For MgZnO2 (Pmn2_1), we want the biaxial strain in the (001) plane that gives a mean nearest-neighbour distance of 1.953 Å within 0.002 Å. Calculations with PBEsol in VASP settle this. The set of possible settings is limited to -2, -1, 0, +1 and +2 %.

Our first run is at +1 %. It yields 1.977 Å. The current result is too high. We know that stretching a crystal usually moves its atoms apart, so we move to -1 %, and the value there is 1.962 Å. A linear estimate from the last two runs puts the target near -2.2 %. We run at -2 %, the closest setting available, and get 1.954 Å. The result lies within the tolerance, and the search is done after three runs.